## Tuning the volume per atom of GaP (zinc blende) by strain along [110] under uniaxial stress

At which strain along [110] under uniaxial stress does the volume per atom of GaP (zinc blende) come to 21.033 Å³, within 0.030 Å³? I settle this with PBE+D3 calculations in SIESTA. I can run the calculations only at the following settings: 0, +1.5, +3 and +4.5 %.

I start at +4.5 %. The result is 21.347 Å³. The result so far is too high. Since stretching a crystal usually gives it more volume, I move to +1.5 %, which gives 21.014 Å³. This is within the tolerance, so I stop here.